Here the pressure is varied until the mean nearest-neighbour distance of Mg2Ge (antifluorite) comes to 2.689 Å, allowing 0.003 Å either way. Each run is a PBEsol calculation in Quantum ESPRESSO. Of all the settings one might want, only 0, 1.5, 3 and 4.5 GPa can actually be computed.

At 0 GPa the result is 2.755 Å. The value so far is too high. Since pressure usually brings the atoms closer together, the next setting to try is 3 GPa, which gives 2.708 Å. Drawing a straight line through the last two points puts the target near 4.2 GPa. I used 4.5 GPa, the closest available setting, and got 2.688 Å. At 4.5 GPa the result, 2.688 Å, is close enough to 2.689 Å, so the search ends after three runs.